## Searching crystals of space group P3m1 for a target density of states near the Fermi level

This search goes through 8 crystals of space group P3m1 looking for a density of states near the Fermi level of 0.18 states/eV per atom within 0.01 states/eV per atom. The density of states near the Fermi level of each candidate comes from a separate LDA calculation in CP2K 2026.2. We started from structures that had been relaxed with rVV10.

The following table gives the mean atomic mass of each candidate, known before the search starts.

| candidate | mean atomic mass (u) |
|---|---|
| Si4GeC3 | 28 |
| Si3SnPbC3 | 56 |
| GePb4C3 | 117 |
| ScGaGe2Te5 | 100 |
| AlBAsN | 32 |
| GeSn4C3 | 73 |
| AlBPN | 21 |
| AlBSbN | 43 |

In earlier results for crystals of space group P3m1, the density of states near the Fermi level was mostly higher where the mean atomic mass was higher. We use that to pick the next candidate.

1. Our first calculation is for AlBAsN, with a result of 0.15 states/eV per atom.
2. We need to go up, so we try Si3SnPbC3, whose mean atomic mass of 56 u is higher. The calculation gives 0.24 states/eV per atom.
3. Drawing a straight line through the two latest results, we expect the target near a mean atomic mass of 40 u. The closest remaining candidate is AlBSbN (43 u), which gives 0.18 states/eV per atom.

That matches 0.18 states/eV per atom within the tolerance, so this crystal is the one, found after three runs.